# Setting the volume per atom of In2Au2S3O3 (C2) through the choice of biaxial strain in the (100) plane

We want the biaxial strain in the (100) plane at which In2Au2S3O3 (C2) has a volume per atom of 17.382 Å³, to within 0.030 Å³. The runs use PBEsol in Quantum ESPRESSO. The available settings are -2, -1, 0, +1 and +2 %. There are no runs at any other setting.

Starting point: +2 %, which gives 17.854 Å³. Current value: too high. The physics says that stretching a crystal usually gives it more volume, so the next setting is +1 %, and it yields 17.689 Å³. A linear estimate from the last two runs gives about -0.9 %. The closest available setting is -1 %, and it gives 17.363 Å³. Inside the tolerance. The search finishes after three runs.